## Tuning the minimum direct gap of Li2HfO3 (C2/m) by thickness of a film with (100) faces

Calculations with rVV10, carried out in VASP, are used to find the thickness of a film with (100) faces that brings the minimum direct gap of Li2HfO3 (C2/m) to 4.599 eV, within 0.010 eV. All structures were first relaxed with LDA. Runs exist for 4.7, 9.3, 14 and 18.7 Å only.

At 14 Å, the starting point, the result is 4.568 eV.

Since one run cannot show the direction, a second is made at 9.3 Å after this low value. It returns 4.564 eV.

The last step went the wrong way, so the next run is on the other side, at 18.7 Å. It gives 4.593 eV.

The search is complete after three runs, since the result lies within the tolerance.